## Picking a crystal by its electron affinity among films that contain selenium

Here's the question. We have 9 films that contain selenium. Which one has an electron affinity of 3.751 eV, within 0.030 eV? We calculate the electron affinity with HSE06 in the unnamed code, one candidate at a time. We didn't relax the structures in this step. They'd been relaxed with PBE before.

Each candidate has a known band gap from earlier calculations. They are listed below.

```json
[
  {"candidate": "Cd5Te4Se(11-20)", "crystal structure": "R3m", "film": "9.2 Å", "band gap (eV)": 2.1},
  {"candidate": "Pb6Te2SeS3(100)", "crystal structure": "C2/m", "film": "19.8 Å", "band gap (eV)": 1.0},
  {"candidate": "Zn2SeS(11-20)", "crystal structure": "–", "film": "8 Å, S at the surface", "band gap (eV)": 3.2},
  {"candidate": "MgZn3Se2S2(11-20)", "crystal structure": "P3m1", "film": "10.0 Å", "band gap (eV)": 3.2},
  {"candidate": "ZnSe(11-20)", "crystal structure": "–", "film": "8 Å, Se at the surface", "band gap (eV)": 3.1},
  {"candidate": "CoAuSe2C2(010)", "crystal structure": "Pc", "film": "5.6 Å", "band gap (eV)": 0.9},
  {"candidate": "Cd2Hg2SeS3(11-20)", "crystal structure": "P3m1", "film": "10.7 Å", "band gap (eV)": 2.1},
  {"candidate": "Zn2TeSe(11-20)", "crystal structure": "–", "film": "8 Å, Te at the surface", "band gap (eV)": 3.1},
  {"candidate": "MgSe(110)", "crystal structure": "rock salt", "film": "9.7 Å", "band gap (eV)": 1.6}
]
```

Earlier results for films that contain selenium show a pattern. Those with a larger band gap mostly have a smaller electron affinity. We use that to pick the next candidate.

1. First candidate: Zn2TeSe(11-20). Result: 3.066 eV.
2. That's below the target. We go for a smaller band gap: Pb6Te2SeS3(100), with 1.0 eV. Result: 3.901 eV.
3. From the last two points, a straight line gives a band gap of roughly 1.4 eV. MgSe(110) is closest among the rest, at 1.6 eV. We get 3.733 eV.

This crystal fits. The search ends here.